At which biaxial strain in the (0001) plane does the mean nearest-neighbour distance of WMo3Se4S4 (P3m1) reach 2.463 Å, within 0.001 Å? We answer this with PBE+D3(BJ) calculations in VASP 6.6.1. Runs can be performed at -2, -1, 0, +1 and +2 %, but not at any intermediate setting.

A first run at +2 % gives 2.470 Å. So far the value is too high. We know that stretching a crystal usually moves its atoms apart, so the search continues with +1 % and obtains 2.463 Å. This lies within the tolerance, which completes the search.